# Searching crystals of space group R3 for a target density of states near the Fermi level

This page follows a search among 15 crystals of space group R3 for a density of states near the Fermi level of 1.405 states/eV per atom, within 0.030 states/eV per atom. Each candidate gets its own r2SCAN calculation in VASP 6.6.1. All structures come from a prior relaxation with PBEsol.

The known mean atomic mass of every candidate appears in the following table.

<table>
<tr><th>candidate</th><th>mean atomic mass (u)</th></tr>
<tr><td>Li2IrMoO6</td><td>39.8</td></tr>
<tr><td>FeRuSb2O6</td><td>49.6</td></tr>
<tr><td>Co3PtSi4</td><td>60.5</td></tr>
<tr><td>Ni4Si3Ge</td><td>49.0</td></tr>
<tr><td>Mn3MoGe4</td><td>68.9</td></tr>
<tr><td>Ni3PtSi4</td><td>60.4</td></tr>
<tr><td>Ta3V3GaGe</td><td>104.8</td></tr>
<tr><td>TiAl3O6</td><td>22.5</td></tr>
<tr><td>Ru3MoGe4</td><td>86.2</td></tr>
<tr><td>TiMn2BiO6</td><td>46.3</td></tr>
<tr><td>Ta3MoO6</td><td>73.5</td></tr>
<tr><td>Zr3GaMo3Sn</td><td>93.7</td></tr>
<tr><td>Fe3Co3Pd</td><td>64.4</td></tr>
<tr><td>Co3PdSi4</td><td>49.4</td></tr>
<tr><td>VCo3Si3Ge</td><td>48.1</td></tr>
</table>

We choose candidates using a trend from earlier results for crystals of space group R3: where the mean atomic mass is higher, the density of states near the Fermi level is mostly higher.

1. We start with VCo3Si3Ge, which gives 0.876 states/eV per atom.
2. This is too low, so we move to a crystal with a higher mean atomic mass: Ru3MoGe4, with 86.2 u. It gives 0.670 states/eV per atom.
3. Contrary to the rule of thumb, the value for Ru3MoGe4 lies further off, so the mean atomic mass is not the whole story. Since the value is too low, we try Ta3V3GaGe, which has a higher mean atomic mass (104.8 u). It gives 1.399 states/eV per atom.

The search therefore ends with this crystal as the one we are looking for.